An elastic constant C11 of 115.5 GPa, to within 4.0 GPa, is sought among 10 crystals of the CsCl type. One candidate at a time is calculated with PET-OMAD-S in UPET.

For each candidate, the volume per atom from earlier calculations is given in the table below.

```
candidate  volume per atom (Å³)
TiNb                     16.759
LaIn                     29.278
SrMg                     35.080
ZnAu                     15.267
LaHg                     28.245
LaCd                     29.040
LaZn                     24.861
BeRh                     10.417
YHg                      24.588
LaCu                     22.890
```

For crystals of the CsCl type, a lower elastic constant C11 has mostly been found together with a larger volume per atom in earlier results, and candidates are chosen on this basis.

The first crystal calculated is ZnAu, with an elastic constant C11 of 135.3 GPa. As the value lies above the target, TiNb is selected, having a larger volume per atom of 16.759 Å³. It gives 117.7 GPa. This crystal is accordingly taken as the one that was looked for, and no further crystals are examined.